Searching over the thickness of a film with (010) faces for a target net spin moment per atom in FeTe2 (Pnnm)

In this example we ask at which thickness of a film with (010) faces the net spin moment per atom of FeTe2 (Pnnm) reaches 0.194 μB, within 0.020 μB. We answer the question with calculations using PBEsol in GPAW 26.7.0. Only the settings 6.2, 9.2, 12.3 and 15.4 Å are available for the calculations.

Our starting point is 9.2 Å, which gives 0.310 μB.

The result exceeds the target. With only one point, the right direction is unknown, so a second calculation follows at 6.2 Å. It gives 0.588 μB.

The change went the wrong way. A run on the other side, at 12.3 Å, yields 0.254 μB.

We moved the right way, but not far enough. The next run is therefore at 15.4 Å, further on, and gives 0.205 μB.

This is within the tolerance of the target, so the search ends here after four runs.